Which of 8 crystals that contain calcium attains a Young's modulus of 50.6 GPa, within a tolerance of 2.0 GPa? Candidates are calculated in turn, at the PET-MAD-S 1.6 level in UPET.

Earlier calculations give the mean nearest-neighbour distance of each candidate, as listed in the table below.

| candidate | structure | mean nearest-neighbour distance (Å) |
|---|---|---|
| CaAg2IN | P4/mmm | 2.4908 |
| CaHgF4 | P4/mmm | 2.3728 |
| Ca3LaSn2 | P-3m1 | 3.2662 |
| CaCdF4 | Pmmn | 2.3348 |
| KCaI3 | P4/mbm | 3.2251 |
| Rb2CaZnBr6 | Fm-3m | 2.8794 |
| Ca4NbAsS8 | C2/m | 2.5482 |
| CaMgBiF | P4/nmm | 2.6615 |

Earlier results for crystals that contain calcium show that those with a larger mean nearest-neighbour distance mostly have a lower Young's modulus, and this guides the choice of candidate. First in line is CaHgF4, with a calculated Young's modulus of 85.1 GPa. This is too high, so a crystal with a larger mean nearest-neighbour distance is taken next: Rb2CaZnBr6, whose mean nearest-neighbour distance is 2.8794 Å. It gives 32.2 GPa. A straight line through the last two results puts the target at a mean nearest-neighbour distance of about 2.7032 Å. Of the remaining candidates, CaMgBiF comes nearest (2.6615 Å), and it gives 60.6 GPa. After three runs, the search ends without a match. The rule that guided it, together with the values obtained, points to a mean nearest-neighbour distance between 2.6615 Å and 2.8794 Å for a target of 50.6 GPa, but no candidate left untried lies in that range. Of the crystals computed, CaMgBiF came closest, with 60.6 GPa.